The aim is to find which of 10 crystals of space group R3m that contain tungsten has a volume per atom of 13.863 Å³, within 0.300 Å³. The volume per atom is calculated with PBE in VASP 6.6.1, one candidate at a time.

For all candidates, the mean atomic mass is available in advance, as shown below.

| candidate | mean atomic mass (u) |
|---|---|
| ZrHfWMo3 | 124 |
| HfTi3WC5 | 57 |
| TaNb2WC4 | 75 |
| TaNb2WSi4 | 83 |
| TaNb2WGe4 | 105 |
| VWN | 83 |
| Mn12Re12W5 | 131 |
| WMoC | 97 |
| TaVWC2 | 88 |
| TaWSiC | 101 |

In earlier results for crystals of space group R3m that contain tungsten, those with a higher mean atomic mass mostly had a larger volume per atom. The search relies on this trend when choosing candidates.

The calculation for TaNb2WGe4, the first candidate, gives 17.964 Å³. The value exceeds the target. The next choice is TaNb2WC4, which has a lower mean atomic mass of 75 u, and the calculation gives 11.053 Å³. A linear estimate from the last two results suggests a mean atomic mass of roughly 87 u. The closest remaining candidate is TaVWC2 (88 u), which yields 11.566 Å³. Since the result is below the target, a crystal with a higher mean atomic mass is chosen next. This is TaWSiC, whose mean atomic mass is 101 u, and its result is 13.689 Å³. That result is within the tolerance, so this is the crystal that was sought.